The target is a volume per atom of 10.739 Å³ for SiC (R3m), with a tolerance of 0.010 Å³. The strain along [1-100] under uniaxial stress is varied, and each setting is calculated with non-SCC DFTB in DFTB+ 25.1. Only the values -1.2, 0, +1.2 and +2.4 % can be sampled in the calculations.

The search begins at 0 %, which gives 10.540 Å³. The value so far is too low. We know that stretching a crystal usually gives it more volume. The next run therefore used +2.4 %. It gave 10.742 Å³.

This result lies close enough to the target of 10.739 Å³. The search stops after two runs. Interpolation between the runs gives about +2.36 % for a value of exactly 10.739 Å³.